Finding the biaxial strain in the (0001) plane that gives Ru (hcp) the wanted Fermi velocity

For Ru (hcp), the task is to tune the biaxial strain in the (0001) plane until the Fermi velocity is 6.62 ×10⁵ m/s to within 0.01 ×10⁵ m/s. The calculations were done with optB88-vdW in CP2K 2026.2. Keep in mind that runs are only possible at -1, -0.5, 0, +0.5 and +1 %, so the answer has to be one of those settings.

At 0 %, the first calculation comes out at 6.73 ×10⁵ m/s.

Too high. With only one point it isn't clear which way to move, so I tried +0.5 % next and got 6.67 ×10⁵ m/s.

A straight line through the last two runs hits the target at about +0.92 %. The nearest setting available is +1 %, which gives 6.62 ×10⁵ m/s.

This one is inside the tolerance, which ends the search.

Here are all the runs described above, in the order I ran them:

| strain (%) | mean Fermi velocity (×10⁵ m/s) |
|---|---|
| 0 | 6.73 |
| 0.5 | 6.67 |
| 1 | 6.62 |